For CsGeCl3 (R3m), the biaxial strain in the (0001) plane giving a band gap of 2.681 eV within 0.010 eV is located with HSE06@PBE calculations in GPAW 26.7.0. The structures had been relaxed with PBE before these calculations. Computations were restricted to -1.5, -0.75, 0, +0.75 and +1.5 %.

A first run at +0.75 % gives 2.842 eV. This is too high, and one run does not show which way to go, so a second run is made at +1.5 %. It gives 2.912 eV. A straight line through the last two runs reaches the target at about −0.98 %. The nearest available setting, −0.75 %, gives 2.722 eV. From a straight line through the last two results, the target lies at about −1.24 %. We run at −1.5 %, the nearest setting available, and obtain 2.683 eV. This meets the target within tolerance, which ends the search.